At which biaxial strain in the (010) plane does the mean nearest-neighbour distance of ZrHf2TiSi4 (Pm) reach 2.5693 Å, within 0.0009 Å? Calculations with PBE in VASP 6.6.1 are used to answer this question. Within this study, a crystal can be computed at -1.6, -0.8, 0, +0.8 and +1.6 % only.

At -1.6 %, the starting point, the calculation returns 2.5572 Å. It is well established that stretching a crystal usually moves its atoms apart. As the current result was too low, the setting -0.8 % was the sensible next choice, and it returned 2.5632 Å.

The two latest results, joined by a straight line, suggest about +0.01 %. At 0 %, the closest available value, the calculation gives 2.5692 Å. That is close enough to the target of 2.5693 Å, so the search stops after three runs.